RbKCd2O3 (R-3m): the pressure required for a specified density

Calculations with PBE in CP2K were used to establish the pressure at which RbKCd2O3 (R-3m) attained a density of 3.14 g/cm³, with a tolerance of 0.04 g/cm³. The grid of settings comprised 0, 1, 2 and 3 GPa only.

The initial setting was 1 GPa, giving 3.47 g/cm³. Because pressure raises the density, and the result up to that point was too high, 0 GPa was chosen next. It gave 3.13 g/cm³. The result met the target of 3.14 g/cm³ within the tolerance, so no further runs were made. The setting at which exactly 3.14 g/cm³ would be reached, interpolated between the runs, was about 0.03 GPa.